Search over biaxial strain in the (0001) plane for a target density of CrGeTe3 (R-3)

For CrGeTe3 (R-3), the question was at which biaxial strain in the (0001) plane its density would equal 6.426 g/cm³, within 0.010 g/cm³. It was answered with PBE+D3(BJ) calculations run in GPAW 26.7.0. No runs were possible at settings other than -2, -1, 0, +1 and +2 %.

The first calculation was done at 0 % and gave 6.360 g/cm³.

At this point the result was too low. It is known that stretching a crystal usually lowers its density, so the search moved to -1 %. This gave 6.419 g/cm³.

This met the target within the tolerance. In all, two runs were made.